We want to find, among 11 films that contain tantalum, one with an ionisation energy of 7.12 eV, give or take 0.10 eV. I calculate the ionisation energy with r2SCAN in VASP for one candidate after the other. The relaxation of the structures was done separately, with PBE, before these calculations.

We already have the band gap of each candidate from earlier calculations. I have listed them here:

| candidate | crystal structure | film | band gap (eV) |
|---|---|---|---|
| TaAlO4(001) | C2/m | 6.2 Å | 4.786 |
| TaNbO5(010) | Cm | 5.8 Å | 2.832 |
| Ta3N5(001) | Cmcm | 15.5 Å | 1.549 |
| HfTa2O6(10-10) | P-3m1 | 6.3 Å | 0.193 |
| TaSiC2(11-20) | R3m | 6.4 Å | 0.308 |
| TaNO(010) | P2_1/c | 10.1 Å | 0.909 |
| Ta2O5(010) | Cmmm | 13.1 Å | 1.303 |
| Ba2YTaO6(110) | Fm-3m | 6.0 Å | 2.651 |
| LiTaO3(11-20) | R3c | 10.4 Å | 3.872 |
| TaPO(010) | P2_1/c | 5.7 Å | 0.245 |
| YTaO4(010) | P2/c | 5.5 Å | 5.172 |

What helps here is that, for films that contain tantalum, earlier results show a larger band gap mostly going with a higher ionisation energy. I picked candidates on that basis.

The first candidate was TaNO(010), with an ionisation energy of 3.26 eV. Since the result is below the target, I moved to a larger band gap and took YTaO4(010) (5.172 eV), which gave 7.99 eV. The linear estimate from the last two results is a band gap of about 4.388 eV. The remaining candidate nearest to that is TaAlO4(001), at 4.786 eV, and it gave 7.14 eV. With 7.14 eV, TaAlO4(001) meets the target of 7.12 eV. In all, this took three runs.